The aim is to find the thickness of a film with (110) faces at which InTe (rock salt) has a mean nearest-neighbour distance of 2.987 Å, to within 0.003 Å. I use revPBE+D3(BJ) in VASP. Available settings: 4.4, 8.7, 13.1 and 17.4 Å. Calculations at other settings are not possible.

The first run, at 17.4 Å, gives 3.042 Å. My first run used the setting at one end of the range, and its result came out too high. That leaves only settings on one side, so I ran 13.1 Å next, which gives 3.038 Å. The last step went the right way but not far enough, so I go on to 4.4 Å. It gives 2.989 Å. The value is close enough to 2.987 Å, so I end the search after three runs.

I summarise all of these runs in the following table, in the order made.

| thickness (Å) | mean nearest-neighbour distance (Å) |
|---|---|
| 17.4 | 3.042 |
| 13.1 | 3.038 |
| 4.4 | 2.989 |